Problem: find the share of S replaced by Se for which the calculated band gap of CdS (zinc blende) lies within 0.020 eV of 0.704 eV. Method: LDA, in CP2K. Only the following settings are available for runs: 0, 25, 50, 75 and 100 %.

The first run, at 100 %, gives 0.372 eV. An initial calculation at the limit of the range gave a value below the target. Only settings in one direction are therefore left, and 50 % follows with 0.566 eV.

A straight line through the last two runs reaches the target at about 14 %. The nearest available setting is 25 %, which gives 0.709 eV. This result is close enough to the target of 0.704 eV, and we stop here after three runs.

The following table gathers each run mentioned above, arranged in the order in which it was made.

```
share replaced (%)  band gap (eV)
100                         0.372
50                          0.566
25                          0.709
```